### A search over crystals that contain aluminium for a set formation energy

This example searches among 11 crystals that contain aluminium. The goal is a formation energy of -1.5468 eV/atom, within 0.0900 eV/atom. Each run calculates one candidate with SevenNet-l3i5+D3(BJ) in SevenNet.

Start with what is known. Earlier calculations give the following mean nearest-neighbour distances for the candidates.

```
candidate     structure  mean nearest-neighbour distance (Å)
AlGaO3              R32                               1.8999
YAl4N5             Immm                               2.0126
ZrAl2PbO6           R32                               1.9749
ScAl2BiO6         I-42m                               1.9695
AlInCu2O4         P-3m1                               1.9008
AlB3As4           P-6m2                               2.1089
AlInCu2Se4          I-4                               2.4308
AlN         zinc blende                               1.8933
Al3InO6              R3                               1.9001
Al4GaAs5            I-4                               2.4562
Al4Te2SeS          P3m1                               2.5249
```

To choose, we look at earlier results for crystals that contain aluminium. There, a higher formation energy mostly goes with a larger mean nearest-neighbour distance.

We start with Al4GaAs5. The result is -0.4158 eV/atom. The result lies above the target. So we turn to AlB3As4, which has a smaller mean nearest-neighbour distance of 2.1089 Å. Its value is 0.6273 eV/atom. The value for AlB3As4 went away from the target. The mean nearest-neighbour distance is clearly not the only factor. The search continues. We are too high. A crystal with a smaller mean nearest-neighbour distance should help. AlN has 1.8933 Å and gives -1.5261 eV/atom. With -1.5261 eV/atom, AlN meets the target. The search is over after three runs.